Calculations with PBE, run in CP2K 2026.2, were set up to find the biaxial strain in the (001) plane at which the density of TiWSi4 (F222) reached 6.995 g/cm³, give or take 0.020 g/cm³. Only a fixed set of settings was available for the simulations: -1.6, -0.8, 0, +0.8 and +1.6 %.

Starting at 0 %, the calculation returned 6.841 g/cm³.

The value so far was too low. Since stretching a crystal usually lowers its density, the next run used -0.8 %, which gave 6.915 g/cm³.

Fitting a straight line to the last two runs gave an estimate of about -1.66 %. The closest available setting was -1.6 %, and it yielded 6.990 g/cm³.

That settled it. The result lay within the tolerance, and three runs had been enough.